Which of 10 films that contain cadmium has an ionisation energy of 6.055 eV, within 0.030 eV? We answer this by calculating one candidate at a time with PBEsol+D3(BJ) in GPAW 26.7.0. The crystal structures had been relaxed with PBE before these calculations. The following table gives, for each candidate, the band gap as found in earlier calculations.

```
candidate        crystal structure                     film  band gap (eV)
CdF2(111)                 fluorite                    9.5 Å            3.0
Cd2SeS(11-20)                 P3m1                    8.6 Å            1.6
Cd5Te3Se2(110)                   –  12 Å, Se at the surface            1.0
Cd3Te2S(10-10)                   –   12 Å, S at the surface            0.9
Zn2CdS3(100)                 I-4m2                    7.9 Å            1.9
ZnCdSeS(11-20)                P3m1                    4.1 Å            2.5
ZnCdTe2(11-20)                 R3m                    9.0 Å            1.5
Cd5Te3S2(110)                    –   12 Å, S at the surface            0.8
CdHgTeS(11-20)                P3m1                    8.9 Å            1.1
Cd3Te2Se(10-10)                  –  12 Å, Se at the surface            1.0
```

To guide the choice, we rely on a trend seen in earlier results for films that contain cadmium: where the band gap is larger, the ionisation energy is mostly higher as well.

1. We begin with CdHgTeS(11-20). Result: 5.582 eV.
2. The value falls short of the target. A candidate with a larger band gap is ZnCdTe2(11-20) (1.5 eV), and its result is 5.339 eV.
3. The result for ZnCdTe2(11-20) moved away from the target, against the rule of thumb. So the band gap is not all that counts. We continue the search. Since we are below the target, we move to a larger band gap. Zn2CdS3(100), at 1.9 eV, gives 6.040 eV.

That meets the target of 6.055 eV, so the search stops with this crystal.